Among 13 crystals that contain carbon, we want one whose mean nearest-neighbour distance is 2.28 Å, within 0.02 Å. The mean nearest-neighbour distance is calculated for each candidate in turn, with PET-MAD-S 1.6 in UPET. We already have the mean atomic mass for all candidates, as shown in the table.

| candidate | mean atomic mass (u) |
|---|---|
| CsY2AsC (P4mm) | 79.5 |
| Si5C7 (Cm) | 18.7 |
| Si5Ge2Sn2C (Imm2) | 53.5 |
| BeGeTeC (I2_12_12_1) | 55.3 |
| MoSiC2 (P3m1) | 37.0 |
| Si2GeSnC2 (I-4m2) | 45.3 |
| Si2GeC (Pmn2_1) | 35.2 |
| WC (rock salt) | 97.9 |
| Zr4Hf4C3N5 (Cm) | 74.1 |
| TaVC2 (P-6) | 64.0 |
| GeSiC2 (P3m1) | 31.2 |
| Hf3Ti2NbC6 (C2/m) | 66.3 |
| SnPb2C3 (Imm2) | 94.9 |

Among crystals that contain carbon, those with a higher mean atomic mass mostly have a larger mean nearest-neighbour distance as well, judging by earlier results. That shapes which candidate we try. Starting with Hf3Ti2NbC6, we get a mean nearest-neighbour distance of 2.24 Å. We fell short, so the next pick has a higher mean atomic mass. That is Zr4Hf4C3N5, with 74.1 u, giving 2.28 Å. So this is the one, and the search ends here.